This section determines the biaxial strain in the (10-10) plane at which the band gap of BiFeO3 (R3c) reaches 0.917 eV, within 0.004 eV. The answer is obtained from AM05 calculations in VASP 6.6.1. The calculations used structures previously relaxed with HSE06. The available runs are restricted to the settings -2, -1, 0, +1 and +2 %.

Starting at 0 %, the calculation returns 0.858 eV. The value is too low, but one run alone does not indicate the direction of change, so a second run follows at -2 %, giving 0.835 eV. The last step moved away from the target, so the next run is at +1 %, on the other side. It gives 0.880 eV. Moving further in the same direction, to +2 %, gives 0.915 eV, since the previous step was insufficient. The result agrees with the target of 0.917 eV within the tolerance, so no further run is needed.